Si2Ge (C2/m): setting the density by strain along [100] under uniaxial stress

This entry tracks a search over strain along [100] under uniaxial stress for Si2Ge (C2/m). The target is a density of 3.449 g/cm³ within 0.005 g/cm³, and each run uses Tersoff in LAMMPS 22 Jul 2025. Of all possible settings, only -3, -1.5, 0, +1.5 and +3 % can be used in a run.

First run at 0 %: 3.420 g/cm³.

Result too low at this point. It is known that stretching a crystal usually lowers its density. Following that, -1.5 % was tried and gave 3.446 g/cm³. That is within tolerance, so the search stops here.